Question: at which biaxial strain in the (010) plane does the density of TiVO4 (Cm) reach 3.69 g/cm³, within 0.01 g/cm³? The answer is obtained from PBE calculations in Quantum ESPRESSO. Calculations are available only at -1.2, 0, +1.2 and +2.4 %.

The search begins at 0 % with a result of 3.80 g/cm³. It is known that stretching a crystal usually lowers its density. As the value so far is too high, the search continued with +2.4 %. The result was 3.69 g/cm³. The deviation from the target 3.69 g/cm³ is within the tolerance, so the search stops here.